This section locates, by PBEsol calculations in Quantum ESPRESSO 7.5, the biaxial strain in the (001) plane for which the volume per atom of SiGe3O8 (C2) equals 14.847 Å³ within 0.040 Å³. Calculations are available only at -1, 0, +1 and +2 %.

The calculation at 0 %, the starting point, gives 14.611 Å³. It is known that stretching a crystal usually gives it more volume. As the result was too low, the search moved to +1 % and obtained 14.873 Å³. The target of 14.847 Å³ is thus met within the tolerance, and the search stops here.